The aim is to find, among 15 crystals of space group P4/mmm, a crystal whose maximum instantaneous d-shell moment is 1.609 μB to within 0.050 μB. Candidates are calculated one after another using PBEsol+DMFT in w2dynamics 1.1.5 on the bands of Quantum ESPRESSO 7.5. All calculations start from geometries previously relaxed with r2SCAN. DMFT describes the paramagnet at 600 K. The table below lists the maximum lasting d-shell moment of each candidate, taken from previous calculations.

| candidate | max. lasting moment of a d shell (μB) |
|---|---|
| HfZnPd6 | 0.04 |
| CaNiO2 | 1.76 |
| TaNbAl6 | 0.05 |
| CaCuO2 | 0.22 |
| CoNi6Sn | 1.50 |
| SrLaFe2O5 | 4.29 |
| PtRu | 0.26 |
| NiIrSn4 | 0.03 |
| TiNbAl6 | 0.19 |
| BaCuO2 | 0.10 |
| CoW | 0.16 |
| VCu3 | 0.48 |
| TiAlCu2 | 0.47 |
| VWC2 | 0.22 |
| Pd4SiGe | 0.02 |

Among crystals of space group P4/mmm, a larger maximum lasting d-shell moment has in earlier results mostly gone together with a larger maximum instantaneous d-shell moment. The search makes use of this tendency. The search starts with HfZnPd6, and the result is 0.557 μB. The last value being too low, CoNi6Sn follows, with a larger maximum lasting d-shell moment of 1.50 μB. It returns 1.831 μB. Being too high, the last result points to a smaller maximum lasting d-shell moment. TiAlCu2, with 0.47 μB, is calculated next and gives 1.696 μB. The value lies above the target. Moving to a smaller maximum lasting d-shell moment, the next choice is PtRu (maximum lasting d-shell moment: 0.26 μB), with the result 1.618 μB. This is the crystal that was sought, and the search ends here.